Calculations with PW91 in SIESTA serve to locate the pressure at which FeNi (P4/mmm) reaches a maximum atomic spin moment of 2.73 μB, within 0.01 μB. The available settings were limited to 0, 5, 10 and 20 GPa.

The first run, at 20 GPa, gives 2.59 μB. A value below the target came from the very first run, which used an extreme setting. Only the settings on the opposite side are left, and 5 GPa is tried next, giving 2.68 μB.

From a linear estimate through the last two runs, the target lies near -3.3 GPa, so the next run is at 0 GPa, the closest setting available. It gives 2.73 μB. Here the target of 2.73 μB is met within the tolerance, after three runs in total.